# Matching a target volume per atom within a set of crystals that contain antimony

The question here is which of 11 crystals that contain antimony has a volume per atom of 27.332 Å³, within 0.700 Å³, where the volume per atom is calculated with PBE+D3(BJ) in VASP one candidate at a time. The mean atomic mass is already known for every candidate and is listed below.

| candidate | mean atomic mass (u) |
|---|---|
| SnBi2Sb2Te7 (P-3m1) | 139 |
| NbSbH8 (Cmmm) | 22 |
| SbBrO (P4/nmm) | 73 |
| BSbAsN (R3m) | 55 |
| TaSbCl (P3m1) | 113 |
| InSb3Te2Se4 (R3m) | 105 |
| BeSbSe3 (R-3) | 74 |
| Sb2TeS2 (R3m) | 87 |
| FeSbS4 (P-6m2) | 51 |
| GaSbTe2Se (R3m) | 105 |
| Ga3B3SbN5 (P3m1) | 36 |

Earlier results for crystals that contain antimony show that those with a higher mean atomic mass mostly have a larger volume per atom, and this guides which candidate to try next. Starting with Sb2TeS2, the volume per atom is 25.888 Å³. Below target. A candidate with a higher mean atomic mass is taken: InSb3Te2Se4, mean atomic mass = 105 u, giving 27.498 Å³. That matches the target of 27.332 Å³ closely enough, and this crystal is the one the search was after.